### Search for the pressure that sets the lattice parameter a of SnBiSbS4 (I-4m2)

At what pressure does the lattice parameter a of SnBiSbS4 (I-4m2) reach 5.5271 Å, within 0.0040 Å? Calculations with PET-OMAD-S in UPET 0.3.1 are used to answer this. Calculations are available only at 0, 1, 2 and 3 GPa.

At 0 GPa, the first run yields 5.5808 Å.

The value so far is too high. Since pressure usually shortens the lattice parameters, the next setting is 2 GPa, which gives 5.5267 Å. With 5.5267 Å at 2 GPa, the target of 5.5271 Å is met after two runs.